Target density of GaAlAs2 (P-4m2) reached through the biaxial strain in the (110) plane

At which biaxial strain in the (110) plane does the density of GaAlAs2 (P-4m2) come to 4.29 g/cm³, within 0.01 g/cm³? This is determined with rev-vdW-DF2 in VASP. No settings other than -1.2, 0, +1.2 and +2.4 % were considered in the runs.

The search is started at 0 %, which gives 4.39 g/cm³. So far the value is too high. +2.4 % is tried next, since stretching a crystal usually lowers its density. It gives 4.29 g/cm³. The target is thus met within the tolerance after two runs.